Search among crystals of space group P31m for a crystal with a set transverse speed of sound

Among 10 crystals of space group P31m, a crystal with a transverse speed of sound of 5.3 km/s, within 0.1 km/s, is sought. Candidates are calculated one after the other with PET-OMAD-S+D3(BJ) in UPET 0.3.1.

The following table lists the mean nearest-neighbour distance of the candidates, taken from earlier calculations.

| candidate | mean nearest-neighbour distance (Å) |
|---|---|
| ZrSi5C6 | 1.89 |
| In6Sb2As3P | 2.60 |
| Si5PbC6 | 1.90 |
| Zn3Cd2HgTe3Se3 | 2.55 |
| In6Sb2AsP3 | 2.58 |
| GeSn5C6 | 2.08 |
| Si5SnC6 | 1.89 |
| Ge5SnC6 | 1.98 |
| In6SbAs3P2 | 2.57 |
| In6SbAs2P3 | 2.56 |

In choosing candidates, use is made of earlier results for crystals of space group P31m, in which a lower transverse speed of sound was mostly found where the mean nearest-neighbour distance was larger.

A first calculation was made for Ge5SnC6, giving 4.6 km/s. Since the result was too low, ZrSi5C6 was chosen next for its smaller mean nearest-neighbour distance of 1.89 Å. A value of 5.6 km/s was obtained. From a straight line through the last two points, the target is expected at a mean nearest-neighbour distance of about 1.92 Å. The run was made for Si5PbC6, whose mean nearest-neighbour distance of 1.90 Å is closest, giving 5.4 km/s. With this result, the crystal sought is identified, and the search is stopped.